Among 8 crystals that contain germanium, the one with a minimum direct gap of 1.498 eV, within 0.200 eV, is sought. The minimum direct gap is calculated for one candidate at a time with HSE06@PBE in GPAW. The geometries were not relaxed in these calculations but had been optimized earlier with r2SCAN.

The candidates are listed below together with their mean atomic masses, which are known in advance.

| candidate | mean atomic mass (u) |
|---|---|
| Ge3SnO7 (C2) | 41 |
| HfGeO4 (R-3m) | 53 |
| SiGe2 (Imma) | 58 |
| GeSn5N8 (F-43m) | 56 |
| Mg2SiGeO6 (R3) | 25 |
| GeSnO4 (P321) | 43 |
| Si8Ge7C (C2) | 47 |
| Ge2SiN4 (P2_1/m) | 33 |

Among crystals that contain germanium, earlier results indicate that the minimum direct gap is mostly smaller where the mean atomic mass is higher. This trend was used in selecting candidates.

A first calculation is performed for HfGeO4 and yields a minimum direct gap of 6.166 eV. As the value exceeds the target, a candidate with a higher mean atomic mass is chosen, namely SiGe2 (58 u), which yields 0.977 eV. A straight line through the last two results places the target at a mean atomic mass of about 57 u. Of the remaining candidates, GeSn5N8 (56 u) comes closest and gives 1.459 eV. This is within the tolerance of the target, 1.498 eV, and this crystal is therefore identified as the one sought. The search ended after three runs.